Which of 11 crystals that contain aluminium has a mean nearest-neighbour distance of 2.709 Å, within 0.030 Å? To find out, we calculate the mean nearest-neighbour distance with PET-MAD-S 1.6 in UPET, one candidate at a time. To guide the search, the mean atomic mass of each candidate is listed below:

```
candidate    structure  mean atomic mass (u)
Al2GaInP4           Pm                  45.3
AlGa2N3           P3m1                  34.7
YAl3B2N6            Cm                  23.0
AlGaSeO6       P-42_1m                  30.2
AlGaInAs2P          Cc                  65.4
AlIn2BN4            Cm                  40.4
Al2GaIn2Sb5         Cm                  96.2
Al2GaInP4        P-4m2                  45.3
AlGa2InAs4          Pm                  72.6
GaAlN2              Pm                  31.2
AlGa2In2As5       Imm2                  77.1
```

Among crystals that contain aluminium, a higher mean atomic mass has mostly gone together with a larger mean nearest-neighbour distance in earlier results. That helps decide which candidate to try.

1. GaAlN2 goes first, and its mean nearest-neighbour distance comes out at 1.907 Å.
2. The value lies below the target. A crystal with a higher mean atomic mass should help, so AlGa2In2As5 (77.1 u) is next, giving 2.504 Å.
3. A straight line through the last two results puts the target at a mean atomic mass of about 92.9 u. Of the crystals left, Al2GaIn2Sb5 comes closest, at 96.2 u, and it gives 2.697 Å.

With this result, the search is over: this is the crystal we wanted, found after three runs.